Matching a chosen band gap within a set of crystals that contain hafnium

The question here is which of 10 crystals that contain hafnium has a band gap of 4.88 eV, within 0.20 eV. We calculate the band gap one candidate at a time, with revPBE in SIESTA. Before these calculations, the crystal structures had been relaxed with PBEsol.

The following table gives the mean atomic mass of each candidate, known before the search starts.

| candidate | structure | mean atomic mass (u) |
|---|---|---|
| HfTiO4 | P2_12_12 | 48 |
| Hf6Al2CN | C2/m | 115 |
| HfTi3 | Imm2 | 81 |
| Zr2HfSi3O12 | P2 | 35 |
| BaHfAl2O6 | I-42m | 47 |
| HfVWC3 | P3m1 | 75 |
| ZrHfGe2O8 | I-4 | 45 |
| HfN | NiAs type | 96 |
| Ba2HfPbO6 | P4/mmm | 76 |
| Zr2HfO6 | I4/mmm | 51 |

Previous results for crystals that contain hafnium show band gap mostly decreasing as mean atomic mass increases, so the candidates are chosen with that in mind.

1. For Hf6Al2CN, the first candidate, we get 0.00 eV.
2. Too low, so we pick a candidate with a lower mean atomic mass. Zr2HfO6 has 51 u and gives 3.43 eV.
3. That is too low, so we move to a crystal with a lower mean atomic mass: Zr2HfSi3O12, at 35 u. It gives 4.78 eV.

This crystal meets the target within the tolerance. The search took three runs in total.